**Which of the crystals that contain niobium has the target effective hole mass?**

Which of 8 crystals that contain niobium has an effective hole mass of 2.31 mₑ, within 0.06 mₑ? We calculate the effective hole mass one candidate at a time with PBE in SIESTA. The geometries come from an earlier relaxation with r2SCAN.

For each candidate, the band gap from earlier calculations is as follows.

| candidate | structure | band gap (eV) |
|---|---|---|
| LuNbO4 | Cmmm | 2.18 |
| ScNbO4 | Cmmm | 2.06 |
| TaNbSe5 | Pmm2 | 0.57 |
| TaNbS5 | Pmm2 | 0.80 |
| LiNbS3 | R3c | 0.85 |
| LaNbO4 | Cmmm | 1.91 |
| YNbO4 | Cmmm | 2.19 |
| Nb2O5 | Pmmn | 2.16 |

Past results for crystals that contain niobium point the way: a larger band gap has mostly come with a larger effective hole mass, and the choice follows from that.

The first candidate is TaNbSe5, and its effective hole mass comes out as 0.90 mₑ. Below the target. LaNbO4 has a larger band gap, 1.91 eV, and gives 1.30 mₑ. That is too low, so a crystal with a larger band gap is next: YNbO4, whose band gap is 2.19 eV. It gives 2.32 mₑ. So this is the one, and no further candidates need checking.